We search for the biaxial strain in the (0001) plane that brings the volume per atom of AlBiO3 (R3m) to 11.51 Å³, with a tolerance of 0.05 Å³. Each run uses MACE-MPA-0 in MACE. Only the settings -2.4, -1.2, 0, +1.2 and +2.4 % are available for runs.

Starting at +2.4 % gives 12.26 Å³. It is known that stretching a crystal usually gives it more volume. The value so far is too high, so the next run uses +1.2 %, with a result of 11.99 Å³. The linear estimate from the last two runs is about −0.9 %. We use the closest setting, −1.2 %, and get 11.49 Å³. The value is close enough to the target, so the search ends after three runs.